Which pressure puts the Fermi velocity of MgAg (CsCl type) at 13.708 ×10⁵ m/s, allowing 0.020 ×10⁵ m/s either way? Runs with PBE+D3 in CP2K 2026.2 provide the answer. Runs were possible at a fixed set of values, namely 0, 4, 8, 12 and 16 GPa.

At 0 GPa, the first calculation yields 13.547 ×10⁵ m/s.

The first run sat at one end of the range of settings, and its result came out too low. That leaves settings on one side only. The next run, at 4 GPa, gives 13.697 ×10⁵ m/s.

This result is close enough to the target of 13.708 ×10⁵ m/s. The search is over after two runs.